SnTe (rock salt): finding the biaxial strain in the plane normal to [111] that gives the wanted pressure

Goal for SnTe (rock salt): find the biaxial strain in the plane normal to [111] that gives a pressure of 1.1 GPa, to within 0.1 GPa. Runs are done in the unnamed code at the PBEsol level. Runs can be done only at -2.5, -2.08, -1.67, -1.25, -0.83, +0.42, +0.83, +1.25, +1.67, +2.08 and +2.5 %.

At -2.08 % the result is 0.9 GPa. So far the value is too low. Known from physics: stretching a crystal lowers the pressure in it. Next run uses -2.5 % and gives 1.1 GPa. Result accepted: -2.5 % gives 1.1 GPa, close enough to 1.1 GPa, after two runs.